Calculations with PBE in VASP are used to determine the biaxial strain in the (11-20) plane at which AgBiSe2 (R-3m) attains a density of 7.61 g/cm³, to within 0.02 g/cm³. It should be kept in mind that the available settings are restricted to -2.4, -1.2, 0, +1.2 and +2.4 %, and no calculation can be performed between or beyond them.

A first calculation at 0 % yields 7.80 g/cm³. It is known that stretching a crystal usually lowers its density. With the current value too high, this fixes the side on which the search must continue, and the run with +1.2 % returned 7.71 g/cm³. A straight line through the last two runs reaches the target at about +2.5 %. The nearest available setting is +2.4 %, which gives 7.61 g/cm³. This lies within the tolerance, and the search ends here.